# The elastic constant C44 across crystals that contain niobium: looking for a given value

Which of 9 crystals that contain niobium has an elastic constant C44 of 113 GPa, within 4 GPa? To find out, I calculated the elastic constant C44 for one candidate at a time. I used PET-MAD-S 1.6 in UPET.

The next table shows one value per candidate. It is the formation energy, taken from earlier calculations.

```
candidate          formation energy (eV/atom)
NbAl5 (P6_322)                        -0.2419
NbAs (I4_1md)                         -0.7892
Ti3NbN4 (P4/mmm)                      -1.7740
Sc2Nb2CN3 (R-3m)                      -1.3383
Nb3Mo2N5 (R-3m)                       -0.7343
Ta2Nb3P5 (R-3m)                       -0.6030
HfNbN2 (P6_3/mmc)                     -1.6299
NbCu (I4_1/amd)                        0.2536
Ta2Nb3C5 (R-3m)                       -0.7084
```

Among crystals that contain niobium, a higher formation energy mostly goes with a lower elastic constant C44. This is known from earlier results. It helps us choose the next candidate.

The first crystal to be calculated is NbCu. It gives 35 GPa.

The result falls short of the target. The next crystal needs a lower formation energy. NbAs fits this with -0.7892 eV/atom. Its result is 92 GPa.

Following a linear estimate, the target should lie at a formation energy of about -1.1734 eV/atom. No remaining crystal is closer to this than Sc2Nb2CN3, at -1.3383 eV/atom. Its result is 148 GPa.

After three runs, no matching crystal was found. The search rule and the earlier results set the expected formation energy between -1.3383 eV/atom and -0.7892 eV/atom. However, no untried candidate has a formation energy in this interval. The nearest result belongs to NbAs, with a value of 92 GPa.